## Which of the crystals of space group Pmm2 has the transverse speed of sound we want

To find, among 11 crystals of space group Pmm2, the one with a transverse speed of sound of 1.845 km/s, within 0.080 km/s, I calculated the candidates one by one using PBEsol in the unnamed code.

The table below lists the volume per atom of each candidate, taken from earlier calculations.

| candidate | volume per atom (Å³) |
|---|---|
| GaIn5SbP5 | 25.824 |
| BaSrHfTiO6 | 13.236 |
| SrTi2PbO6 | 12.119 |
| MgTi2PbO6 | 12.669 |
| TaWMo2As4 | 16.130 |
| Al3InSbAsP2 | 24.229 |
| TaGaCd2P4 | 22.953 |
| Al3BAsP3 | 18.582 |
| AlGa3Bi3As | 29.301 |
| TaWMo2N4 | 10.126 |
| TaWMo2P4 | 14.485 |

Among crystals of space group Pmm2, a larger volume per atom has mostly gone with a lower transverse speed of sound in earlier results, which helped decide which candidate to try.

I started with TaWMo2As4, whose transverse speed of sound came out at 3.204 km/s.

Since the result was above the target, I moved to GaIn5SbP5, with a larger volume per atom of 25.824 Å³, and got 2.466 km/s.

This was too high, which called for a larger volume per atom. I chose AlGa3Bi3As at 29.301 Å³, and the result was 1.895 km/s.

This is therefore the crystal the search was meant to find, reached after three runs.